### Screening crystals that contain phosphorus for a given maximum zone-centre phonon frequency without LO shift

Which of 12 crystals that contain phosphorus has a maximum zone-centre phonon frequency without LO shift of 422.46 cm⁻¹, within 20.00 cm⁻¹? We answer this by calculating the maximum zone-centre phonon frequency without LO shift of one candidate after another with PET-MAD-S 1.6 in UPET. Values of volume per atom for all candidates, known from earlier calculations, are collected in the table below.

| candidate | volume per atom (Å³) |
|---|---|
| Ga2InSb3As2P4 (P1) | 24.8 |
| AlB6P7 (R3m) | 12.7 |
| GaIn5As3P3 (Cm) | 26.1 |
| Ru2Mo2P3C (P3m1) | 13.1 |
| SnP3 (R-3m) | 20.9 |
| BaLiP (P-6m2) | 25.4 |
| Al4SbAsP2 (Cm) | 23.2 |
| AlGa2Sb2P (P3m1) | 26.2 |
| Al2GaSbP2 (P3m1) | 23.1 |
| InTlPN (R3m) | 21.1 |
| GaB2P3 (Imm2) | 14.1 |
| GaIn7As4P4 (Pmm2) | 26.3 |

For crystals that contain phosphorus, earlier results indicate that the maximum zone-centre phonon frequency without LO shift is mostly lower where the volume per atom is larger. This trend guides the search.

As the first candidate, Ru2Mo2P3C has a maximum zone-centre phonon frequency without LO shift of 446.48 cm⁻¹. Since the result exceeds the target, the next candidate has a larger volume per atom. This is GaB2P3 (14.1 Å³), which gives 728.20 cm⁻¹. The value for GaB2P3 lies further from the target than expected from the volume per atom. This shows that the volume per atom is not all that counts. The search proceeds. Being above the target, the result calls for a larger volume per atom. The next candidate, Ga2InSb3As2P4 at 24.8 Å³, gives 362.04 cm⁻¹. The linear estimate from the last two results places the target near a volume per atom of 23.0 Å³. The closest remaining candidate is Al2GaSbP2, at 23.1 Å³, which yields 419.74 cm⁻¹. This crystal is therefore the one sought, found after four runs.